Search over biaxial strain in the (0001) plane for a target mean nearest-neighbour distance of TiAs (NiAs type)

Goal: the biaxial strain in the (0001) plane at which the mean nearest-neighbour distance of TiAs (NiAs type) reaches 2.6102 Å, within 0.0010 Å. Calculations use r2SCAN in VASP. The choice is limited to -0.8, 0, +0.8 and +1.6 %. Runs at other settings are not possible.

The first run is at −0.8 %. It gives 2.5964 Å. Stretching a crystal usually moves its atoms apart. The value so far is too low. So +0.8 % is tried next. It gives 2.6109 Å.

This lies within the tolerance. The search ends. Exactly 2.6102 Å corresponds to about +0.723 %, interpolated between runs.